The question addressed here is which of 10 films with (010) faces that contain sulfur has an ionisation energy of 5.97 eV, within 0.06 eV. The ionisation energy is calculated for one candidate at a time with PBE in VASP 6.6.1. Structural relaxation preceded these calculations and was performed with PBEsol.

The table below lists the band gap of every candidate, taken from earlier calculations.

```
candidate        crystal structure    film  band gap (eV)
ZnCd2SeS2(010)                Imm2   6.1 Å          1.659
GeSn4Te2S3(010)                R3m   8.3 Å          0.807
ZrHfS4(010)                 P2_1/m   5.6 Å          0.746
CdSbS2Br(010)                 C2/m   7.8 Å          1.864
Ge5Te4S(010)                    Cm   6.1 Å          0.464
PdSeS(010)                  P2_1/c   5.8 Å          0.535
SrSnS3(010)                   Pnma   5.8 Å          1.642
ZnSiS3(010)                     Cc  11.1 Å          1.783
PbSO3(010)                  P2_1/m  10.6 Å          3.138
NaLiS2(010)                   C2/m   6.9 Å          0.943
```

For films with (010) faces that contain sulfur, the band gap and the ionisation energy have been found to rise together in most cases, which informs the selection of the next candidate.

For ZnCd2SeS2(010), the first candidate, the ionisation energy is found to be 5.48 eV. As the result is too low, ZnSiS3(010) is chosen next, its band gap of 1.783 eV being larger. It produces 6.01 eV. This crystal is therefore the one sought, and the search concludes.